**A worked search through crystals of space group Pm-3m for a given elastic constant C11**

The question is which of 11 crystals of space group Pm-3m has an elastic constant C11 of 358.75 GPa, within 20.00 GPa. It is answered by calculating the elastic constant C11 of the candidates one by one, with PET-MAD-S 1.6 in UPET. The mean nearest-neighbour distance of each candidate is known from earlier calculations and is listed in the following table.

\begin{tabular}{lr}
\hline
candidate & mean nearest-neighbour distance (Å) \\
\hline
Ba3GeSe4 & 3.229 \\
YB6 & 1.814 \\
Sc3TiN4 & 2.210 \\
La3ScN & 2.782 \\
Li3TlTe3 & 3.001 \\
Sc3AgN & 2.377 \\
Hf4C3N & 2.306 \\
Sc3InN4 & 2.267 \\
Sr3GeSe4 & 3.076 \\
Ca3GeSe4 & 2.944 \\
Sn & 3.059 \\
\hline
\end{tabular}

Among crystals of space group Pm-3m, a larger mean nearest-neighbour distance has mostly been found together with a lower elastic constant C11 in earlier results. The search is guided by this rule.

A value of 441.57 GPa is obtained for YB6, the first candidate. A larger mean nearest-neighbour distance should bring the value down, so Sc3InN4 is chosen, with 2.267 Å. Its result is 367.31 GPa. Since the result is close enough to the target, 358.75 GPa, this crystal is taken as the answer.